# Screening crystals of space group R3m for a given mean nearest-neighbour distance

We look for a mean nearest-neighbour distance of 2.0643 Å, within 0.0200 Å, among 11 crystals of space group R3m. Each candidate is calculated in turn with MS2 in VASP 6.6.1. Each candidate's mean atomic mass is known beforehand:

```
candidate  mean atomic mass (u)
GaAlN2                     31.2
Si4Ge4SnC                  53.4
AlInAsN                    57.7
AlBN2                      16.5
Tl3AsSe3                  132.1
AlBAs2                     46.9
GaAlP2                     39.7
AlGaAsN                    46.4
KTaS3                      63.2
MgGaInO4                   39.0
AlBP2                      24.9
```

Earlier results for crystals of space group R3m show that those with a higher mean atomic mass mostly have a larger mean nearest-neighbour distance. This guides the choice of the next candidate. We start with GaAlP2. Its mean nearest-neighbour distance comes out as 2.3610 Å. That is above the target, so the next candidate has a lower mean atomic mass: AlBP2, at 24.9 u. It gives 2.0777 Å. This crystal is the one that was looked for, so the search stops here.